Target: a minimum direct gap of 2.455 eV for ZrHf2S6 (P-3m1), within 0.010 eV. The setting to vary is the shear strain between [11-20] and [1-100]. All runs use HSE06@PBE in GPAW. The geometries were not relaxed in these runs. They had been relaxed with PBE+D3(BJ) before. Only 0, +1.5, +3 and +4.5 % can be used. Other settings are not available for runs.

At 0 %, the first calculation gives 2.600 eV. No setting lies past the one used first. That first value was too high. The search can therefore move in one direction only. It moves to +3 %, which gives 2.458 eV. This lies within the tolerance. The search took two runs.